## Finding the pressure that gives Tc (hcp) its wanted volume per atom

We ask at which pressure the volume per atom of Tc (hcp) reaches 13.744 Å³, within 0.040 Å³, and answer this with calculations using PBEsol in VASP. We restrict the runs to 0, 5, 10 and 20 GPa, and no intermediate settings are computed.

We begin at 0 GPa and obtain 13.964 Å³.
The value so far is too high. Since pressure lowers the volume per atom, the search moves to 10 GPa, which gives 13.572 Å³.
Drawing a straight line through the two latest results puts the target near 5.6 GPa. At 5 GPa, the closest setting on offer, the result is 13.760 Å³.
This meets the target of 13.744 Å³ within the tolerance, so no further runs are needed.